# Finding the biaxial strain in the (110) plane that gives ScAl3 (Cu3Au type) the product of resistivity and mean free path I want

The question is at which biaxial strain in the (110) plane the product of resistivity and mean free path of ScAl3 (Cu3Au type) reaches 12.95 ×10⁻¹⁶ Ω m², within 0.03 ×10⁻¹⁶ Ω m², and r2SCAN calculations in the unnamed code are used to find it. The choice is restricted to -4.5, -3, -1.5 and 0 %, since those are the only settings at which runs can be made.

A first calculation at 0 % comes out at 13.27 ×10⁻¹⁶ Ω m². The first run used the setting at the very end of the range, and its result was too high, so the search continued with the settings on the only side left, beginning with -1.5 %. It gave 12.95 ×10⁻¹⁶ Ω m². That meets the target within the tolerance, so we can stop here.